The question is at which pressure the volume per atom of Al6Cu2Rh (C2/m) comes to 14.85 Å³ to within 0.09 Å³. It is answered by calculations with PBEsol in SIESTA. The protocol allows calculations at 0, 5, 10 and 15 GPa and at no intermediate or further settings.

Run 1, at 0 GPa, gives 16.31 Å³.

The current result is too high. It is known that pressure lowers the volume per atom, so the search moves to 10 GPa, where the value is 15.12 Å³.

Not far enough yet. The next setting, 15 GPa, lies further in the same direction and returns 14.66 Å³.

The search ends without a match. Settings 10 GPa and 15 GPa are adjacent, and their results bracket the target of 14.85 Å³, yet both fall outside the tolerance. The closest is 15 GPa, giving 14.66 Å³. Linear interpolation between them places the target at about 12.9 GPa.